Among 10 crystals of space group I-4m2, the one with a maximum zone-centre phonon frequency without LO shift of 1116 cm⁻¹, within 30 cm⁻¹, is sought. The maximum zone-centre phonon frequency without LO shift is calculated for one candidate at a time with SevenNet-l3i5 in SevenNet.

For each candidate, the volume per atom has been obtained in earlier calculations. These values are collected in the table below.

```
candidate  volume per atom (Å³)
ZrHf2TiN4                11.416
GdFeCoGe2                16.219
TiSi2SnO8                10.457
HfSi2SnO8                10.996
ZrSi2SnO8                11.177
In3As2P                  28.597
HfGeO4                   12.646
Al5Sb3As2                27.820
B7SbN6                    7.316
LaTaSi2O8                12.035
```

Candidates were chosen with reference to earlier results for crystals of space group I-4m2, which show that a larger volume per atom mostly goes with a lower maximum zone-centre phonon frequency without LO shift.

Starting with Al5Sb3As2, a value of 331 cm⁻¹ is obtained.

Since the value is too low, the search moves to a smaller volume per atom. For TiSi2SnO8, with 10.457 Å³, 1006 cm⁻¹ is obtained.

Based on a straight line through the last two values, the target lies at a volume per atom of approximately 7.627 Å³. The closest candidate not yet calculated is B7SbN6, at 7.316 Å³, and its result is 1116 cm⁻¹.

This crystal is thus the one sought, and no further candidates were calculated. In total, three runs were made.